The question was at which share of Te replaced by S the Poisson's ratio of Cd4Te3Se (Amm2) would reach 0.3589, within 0.0010, and we answered it with r2SCAN calculations in GPAW 26.7.0. Only the settings 0, 33.3, 66.7 and 100 % are admissible for the calculations.

The first run, at 0 %, gave 0.3418. That first run, at the outermost setting, gave a value that was too low. Nothing lay past it, so we went the other way to 33.3 %, and the result was 0.3491. The linear estimate from the last two runs put the target at about 78 %, so we went to 66.7 %, the nearest available setting. That gave 0.3593. This result was close enough to the target of 0.3589, and the search ended after three runs.

The table below lists every run described above, in the order they were made.

| share replaced (%) | Poisson's ratio |
|---|---|
| 0 | 0.3418 |
| 33.3 | 0.3491 |
| 66.7 | 0.3593 |